## Dependence of the lattice parameter a of MgZrTiO5 (Cmc2_1) on pressure

We sought the pressure at which the lattice parameter a of MgZrTiO5 (Cmc2_1) reaches 3.867 Å, within 0.002 Å, using PET-OMat-S+D3(BJ) calculations in UPET 0.3.1. The accessible settings are restricted to 0, 2, 4 and 8 GPa.

A first calculation at 0 GPa yielded 3.877 Å.

So far the result is too high. It is known that pressure usually shortens the lattice parameters. The search therefore moves to 2 GPa. There the value is 3.866 Å.

This meets the tolerance. In total, the search required two runs.